We look for the biaxial strain in the (100) plane that brings the density of Mn4Al11 (P-1) to 3.88 g/cm³, with a tolerance of 0.01 g/cm³, using PET-OMat-S calculations in UPET. The set of available settings is limited to 0, +1.2, +2.4 and +3.6 %.

We start at +2.4 %, which gives 3.95 g/cm³.

The current value is too high, and stretching a crystal usually lowers its density. This points towards +3.6 %, where the result is 3.88 g/cm³.

The target of 3.88 g/cm³ is met within the tolerance, and the search ends here.